# A target band gap among crystals that contain aluminium

This section looks for a crystal among 17 crystals that contain aluminium whose band gap is 3.02 eV, give or take 0.20 eV. Candidates are calculated one by one with r2SCAN+rVV10 in the unnamed code.

From earlier calculations, we have the following values of mean nearest-neighbour distance for the candidates.

```
candidate	structure	mean nearest-neighbour distance (Å)
AlNiCu2	P4/mmm	2.50
AlWO4	C2/m	1.89
Al3NiRhRu	P4mm	2.53
TiAl2Co	I4/mmm	2.61
Al11InO17	P6_3/mmc	1.83
MgAl2Se4	R-3m	2.39
Al2GaSbAs2	P3m1	2.48
Sc3AlN4	P-43m	2.00
AlGaO3	cubic perovskite	1.96
Ga3AlN4	P3m1	1.92
AlBP2	P-3m1	2.18
AlN	zinc blende	1.89
Al5Ir	I4/mcm	2.56
GaAlN2	P-4m2	1.90
SrZrAl2O6	P4/mmm	1.97
AlGaIn2O6	R3	1.95
ScAlGa2O6	P1	1.85
```

Earlier work on crystals that contain aluminium suggests a helpful rule for them: where the mean nearest-neighbour distance is larger, the band gap is mostly smaller. This guides the choice.

Our first calculation, for Al2GaSbAs2, yields 0.31 eV. The last result is too low, which points to a crystal with a smaller mean nearest-neighbour distance. For SrZrAl2O6, with 1.97 Å, we get 2.13 eV. With the result below the target, we try Al11InO17, whose mean nearest-neighbour distance of 1.83 Å is smaller. Its result is 3.95 eV. A linear estimate through the two most recent results gives a mean nearest-neighbour distance of about 1.90 Å. Of the candidates still available, GaAlN2 lies nearest at 1.90 Å, and its result is 3.37 eV. A straight line through the last two results puts the target at a mean nearest-neighbour distance of about 1.94 Å. Of the remaining candidates, AlGaIn2O6 (1.95 Å) comes closest, and it gives 2.88 eV. That makes it the crystal the search was after, and it ends after five runs.